# Finding the pressure that gives Ba4NbInO8 (C2/m) a target density

For Ba4NbInO8 (C2/m), we look for the pressure that gives a density of 6.5 g/cm³ within 0.1 g/cm³, using PBE calculations in Quantum ESPRESSO. We restrict the calculations to the settings 0, 3, 6 and 12 GPa, since the setup admits no others.

We begin with a run at 0 GPa. It gives 6.2 g/cm³. The current value is too low. Since pressure raises the density, the search moves to 6 GPa, which gives 6.5 g/cm³. This lies within the tolerance, and the search ends after two runs.